### A crystal with a given maximum zone-centre phonon frequency without LO shift among crystals of space group Cm that contain sulfur

Among 10 crystals of space group Cm that contain sulfur, we look for one with a maximum zone-centre phonon frequency without LO shift of 216 cm⁻¹, to within 6 cm⁻¹. Candidates are calculated one after another with PET-OMat-S in UPET.

From earlier calculations, the candidates have the following mean nearest-neighbour distances:

```
candidate    mean nearest-neighbour distance (Å)
Hg2SeS                                    2.6326
TiSnSe2S2                                 2.4983
Ti2FeSeS3                                 2.3593
GeSb2Te2S2                                2.5937
Hg6Te5S                                   2.7859
Zn3PbTe2SeS                               2.5358
Ge2Bi2Te3S2                               2.6478
Sn7Te3Se3S                                2.8976
AlGaW2S8                                  2.3355
Zn2Cd3HgS6                                2.4484
```

Earlier results for crystals of space group Cm that contain sulfur show that those with a larger mean nearest-neighbour distance mostly have a lower maximum zone-centre phonon frequency without LO shift. This guides the choice of the next candidate. The first candidate is Zn3PbTe2SeS, with a maximum zone-centre phonon frequency without LO shift of 277 cm⁻¹. The value exceeds the target. A crystal with a larger mean nearest-neighbour distance is next, Ge2Bi2Te3S2 with 2.6478 Å, and it gives 295 cm⁻¹. Against the rule of thumb, Ge2Bi2Te3S2 moved the value away from the target. The mean nearest-neighbour distance alone does not decide the outcome. Since the result is too high, Hg6Te5S is chosen next for its larger mean nearest-neighbour distance of 2.7859 Å, and it gives 214 cm⁻¹. That meets the tolerance. The search ends here after three runs.